The biaxial strain in the (001) plane is varied until the mean nearest-neighbour distance of BaSrHf2O6 (Fm-3m) lies within 0.01 Å of 2.24 Å. The mean nearest-neighbour distance is obtained with r2SCAN in VASP 6.6.1. Only the settings -3.6, -2.4, -1.2 and 0 % are available for calculation.

The first run, at -3.6 %, gives 2.18 Å. The search has so far given a value that is too low. We used the fact that stretching a crystal usually moves its atoms apart to choose the next setting. That setting is -2.4 %. The result is 2.20 Å. Drawing a straight line through the last two runs gives about 0.0 %. At 0 %, the nearest available setting, the result is 2.24 Å. This result matches the target of 2.24 Å within the tolerance. The search ends here, after three runs.